Target: elastic constant C11 of 258.8 GPa, tolerance 7.0 GPa, among 11 crystals of three elements. Elastic constant C11 is computed per candidate, using SevenNet-0 in SevenNet 0.13.0.

For each candidate, volume per atom is already known from earlier calculations:

\begin{tabular}{lrr}
\hline
candidate & structure & volume per atom (Å³) \\
\hline
Mg5Cd2O7 & I4/mmm & 11.1 \\
Pb2TeO & R-3m & 25.9 \\
Ga3SbP2 & P3m1 & 23.3 \\
Nd2CuS4 & I4/mmm & 21.3 \\
LuScTe2 & R-3m & 26.6 \\
TaSi3Ge4 & P-43m & 22.9 \\
Pt6SiGe2 & P-62m & 15.6 \\
SrLaCu10 & P6/mmm & 15.9 \\
Al2GaAs3 & P3m1 & 23.6 \\
CuAg2Sn & Heusler & 18.0 \\
SiCO4 & F-43m & 13.7 \\
\hline
\end{tabular}

The choice follows a trend seen before in crystals of three elements. A larger volume per atom there mostly means a lower elastic constant C11.

SrLaCu10 is run first and gives 118.2 GPa.

This lies below the target. A crystal with a smaller volume per atom is tried next: Mg5Cd2O7, at 11.1 Å³. The result is 259.6 GPa.

This crystal is the one the search was looking for.